## Searching crystals that contain zinc for a crystal with the wanted effective electron mass

You want to know which of 10 crystals that contain zinc comes to an effective electron mass of 0.517 mₑ, give or take 0.007 mₑ. I work through them one at a time with GLLB-SC in GPAW. Before these calculations, PBEsol serves to relax the crystal structures.

Earlier calculations give the minimum direct gap for each candidate, listed below.

| candidate | minimum direct gap (eV) |
|---|---|
| Zn2GaInO5 (P6_3/mmc) | 3.140 |
| Zn4TeSe2S (Pmm2) | 2.041 |
| Zn5TeSe2S2 (Imm2) | 1.749 |
| ZnS (zinc blende) | 3.754 |
| ZnCdTe2 (R3m) | 1.429 |
| MgZnHg2S4 (P3m1) | 1.094 |
| ZnCd2HgTe4 (P-4m2) | 0.889 |
| CaZnTeSe (P3m1) | 2.510 |
| ZnCdSe2 (P3m1) | 1.610 |
| ZnSiO3 (Ibam) | 6.640 |

Earlier results for crystals that contain zinc show that those with a larger minimum direct gap mostly have a larger effective electron mass, and I use that to guide the choice.

First comes CaZnTeSe. Its effective electron mass is 0.150 mₑ. Since the result lies below the target, I pick ZnSiO3, whose minimum direct gap is larger at 6.640 eV. It gives 0.515 mₑ. This meets the target 0.517 mₑ within the tolerance, and the search ends with this crystal.